Solving for the biaxial strain in the (001) plane at which ZrHf2TiO8 (Pm) reaches a target strain normal to the plane

Task: find the biaxial strain in the (001) plane that brings the strain normal to the plane of ZrHf2TiO8 (Pm) to 1.79 %. The result may deviate by 0.40 %. We compute with PBEsol in Quantum ESPRESSO 7.5. We can run the calculation at -3, -1.5, +1.5 and +3 %, and at no other setting.

A run at +3 % comes first. It returns -3.68 %.

The value so far is too low. We know that a crystal that is stretched in a plane usually gets thinner across it. The next setting is therefore -1.5 %. It gives 1.82 %.

The result is close enough to 1.79 %. No further run is needed.